# Finding one of the crystals that contain carbon with the wanted Grüneisen parameter

Which of 14 crystals that contain carbon has a Grüneisen parameter of 1.37, within 0.04? To answer this, we calculated the Grüneisen parameter of the candidates one at a time, with PBEsol in VASP 6.6.1. Previous calculations provide the formation energy for all candidates, which are summarised in the table that follows.

<table>
<tr><th>candidate</th><th>formation energy (eV/atom)</th></tr>
<tr><td>ZrTi2C3 (Immm)</td><td>-0.85</td></tr>
<tr><td>Zr2HfCN2 (I4/mmm)</td><td>-1.69</td></tr>
<tr><td>Hf2CN (P4/mmm)</td><td>-1.57</td></tr>
<tr><td>Si3GeC4 (P-43m)</td><td>-0.11</td></tr>
<tr><td>YNi2B2C (I4/mmm)</td><td>-0.56</td></tr>
<tr><td>Si3SnC4 (P-43m)</td><td>0.07</td></tr>
<tr><td>ZrTi2C3 (I4/mmm)</td><td>-0.84</td></tr>
<tr><td>Zr3TaC4 (Pm-3m)</td><td>-0.88</td></tr>
<tr><td>HfNbC (R3m)</td><td>-0.61</td></tr>
<tr><td>ZrTi3C4 (Pm-3m)</td><td>-0.84</td></tr>
<tr><td>CaMg2C3N6 (C2/m)</td><td>-0.77</td></tr>
<tr><td>LuNi2B2C (I4/mmm)</td><td>-0.54</td></tr>
<tr><td>Hf2NbC2N (I4mm)</td><td>-1.24</td></tr>
<tr><td>Hf4C3N (Pm-3m)</td><td>-1.32</td></tr>
</table>

Among crystals that contain carbon, a higher formation energy has generally gone together with a smaller Grüneisen parameter in earlier results, so the search was steered accordingly.

1. The first candidate was ZrTi3C4, whose Grüneisen parameter came out as 1.65.
2. The result was too high. We therefore chose a candidate with a higher formation energy, LuNi2B2C with -0.54 eV/atom, and obtained 1.39.

With this result the sought crystal had been found, and no further candidates were examined.